This entry records the search for the pressure at which the lattice parameter c of SiGe2Sn (P3m1) reaches 6.77 Å, within 0.01 Å. Each run is a GFN1-xTB calculation performed in tblite 0.8.0. Calculations are available only at the following settings: 0, 1.5, 3 and 6 GPa.

The initial setting is 0 GPa, and the corresponding result is 6.85 Å. So far the result is too high. It is known that pressure usually shortens the lattice parameters. The search therefore moves to 1.5 GPa, which yields 6.81 Å.

A straight line through the last two runs reaches the target at about 3.0 GPa. The nearest available setting is 3 GPa, which gives 6.77 Å. The deviation from the target is within the tolerance, and the search stops here.